The question here is which of 13 crystals that contain tellurium has a band gap of 3.182 eV, within 0.080 eV. The band gap is calculated one candidate at a time with HSE06@PBE in GPAW. Before these calculations, the crystal structures were relaxed with PBEsol, which is another method.

The following table gives the mean atomic mass of all candidates, which is known beforehand.

\begin{tabular}{lr}
\hline
candidate & mean atomic mass (u) \\
\hline
Cd3Te3O10 (P2\_1) & 55.00 \\
Mg2Cd4Te5Se (Cm) & 101.27 \\
K4SnTe4 (P-43m) & 87.28 \\
Cs2TeCl6 (Fm-3m) & 67.35 \\
ZnTeH4N2 (P2\_1) & 28.13 \\
MgZn5Te6 (R3) & 93.07 \\
LiTaTe2 (P6\_3/mmc) & 110.77 \\
LiYTe2 (R-3m) & 87.76 \\
TeO2 (P2\_12\_12\_1) & 53.20 \\
NaY3TeSeS3 (P-6) & 65.83 \\
AlGa3TeSeS2 (P1) & 63.36 \\
Mg3CdTe2SeS (Pmm2) & 68.94 \\
Sr2GeTe3 (P-3m1) & 105.11 \\
\hline
\end{tabular}

Earlier results for crystals that contain tellurium show that those with a higher mean atomic mass mostly have a lower value of the band gap. This was used to guide the choice of candidates.

The first candidate is Sr2GeTe3, and its band gap comes out as 1.424 eV.

The result lies below the target, so AlGa3TeSeS2 is tried next, as its mean atomic mass is lower (63.36 u). It gives 2.082 eV.

Since the result is below the target, a crystal with a lower mean atomic mass is chosen next. This is ZnTeH4N2, whose mean atomic mass is 28.13 u, and it gives 3.231 eV.

With this value inside the tolerance, this crystal is the one that was looked for.